**Crystals that contain hafnium screened for formation energy**

Among 16 crystals that contain hafnium, I searched for one with a formation energy of −0.64 eV/atom, within 0.10 eV/atom. The calculations used PBE in Quantum ESPRESSO, one candidate per run. For all candidates, the mean atomic mass is known beforehand:

```
candidate,mean atomic mass (u)
CaHfTiPbO6 (P-42_1m),57
Hf2Ti2CN (Pm),80
Hf2TiMoSi4 (Pmmm),77
Mg2HfTiO6 (Fm-3m),37
Zr2HfO6 (I4/mmm),51
HfWO5 (I4mm),63
SrHfZn2 (P4/mmm),99
Sr2ZrHfO6 (I4/m),54
Hf2Ta3C5 (I4/mmm),96
ZrHfNb2N4 (Pmc2_1),64
Hf3TiN4 (R-3m),80
Zr3HfSe8 (P-42m),90
Zr3HfO8 (P2),48
Hf3Ta2NbC6 (C2/m),89
Zr3Hf (Cu3Au type),113
Hf3Ti2N5 (R-3m),70
```

The choice was guided by earlier results for crystals that contain hafnium. In those, a higher mean atomic mass mostly came with a higher formation energy. The first candidate is Zr2HfO6. Its formation energy comes out as −3.39 eV/atom. This falls short. Hf2Ta3C5 has a higher mean atomic mass, 96 u, so I tried it next. It gives −0.80 eV/atom. The last two results, on a straight line, reach the target at a mean atomic mass near 99 u. Among the candidates left, SrHfZn2 is nearest with 99 u. It comes out at −0.09 eV/atom. The short answer is that the search found nothing. In total it took three runs. Based on what we computed and on the search rule, the mean atomic mass we need lies between 96 u and 99 u. I went through the candidates we had not tried yet. None of them has a mean atomic mass in that range. The best we got was −0.80 eV/atom, for Hf2Ta3C5.